**Log: screening films that contain phosphorus by ionisation energy**

Using PBE in CP2K, I compute the ionisation energy of one candidate after another among 11 films that contain phosphorus until one is at 5.023 eV to within 0.040 eV.

I collected the band gap of the candidates from earlier calculations:

| candidate | crystal structure | film | band gap (eV) |
|---|---|---|---|
| GaP(11-20) | R-3m | 5.8 Å | 0.18 |
| Al2PN(11-20) | P3m1 | 6.9 Å | 1.54 |
| AlGa2In2P5(11-20) | R3m | 6.0 Å | 0.66 |
| AlGa2P2N(010) | Cm | 5.5 Å | 0.79 |
| Li3PSe2S2(110) | Fmm2 | 8.7 Å | 2.21 |
| Al2Ga3P5(11-20) | R3m | 5.8 Å | 0.56 |
| Ba3Zn6As4P2(101) | – | 12 Å, P at the surface | 0.43 |
| GaIn5P6(10-10) | P31m | 12.5 Å | 1.19 |
| AlBPN(11-20) | P3m1 | 9.5 Å | 1.65 |
| AlP(10-10) | wurtzite | 10.1 Å | 1.93 |
| In2AsP(11-20) | R3m | 4.3 Å | 1.74 |

I go by a trend among films that contain phosphorus: a larger band gap usually comes with a higher ionisation energy. The first candidate is Al2Ga3P5(11-20), and its ionisation energy comes out as 5.660 eV. That is too high, so next is a crystal with a smaller band gap: GaP(11-20), at 0.18 eV. It gives 5.006 eV. Good enough: this crystal meets the target, and it took two runs.